The target for AuBr (P4_2/ncm) is a volume per atom of 27.376 Å³, within 0.040 Å³. The setting to find is the biaxial strain in the (001) plane, and rev-vdW-DF2 calculations in CP2K 2026.2 are used for it. The available settings are -1.6, -0.8, 0, +0.8 and +1.6 %, and no others.

A first run at 0 % comes out at 27.741 Å³. We are too high at the moment. Since stretching a crystal usually gives it more volume, -0.8 % is the sensible next step. It comes out at 27.559 Å³.

The last two runs, joined by a straight line, point to about -1.60 %. So the next run is at -1.6 %, the nearest setting available, and it gives 27.354 Å³. Good enough. The search is finished.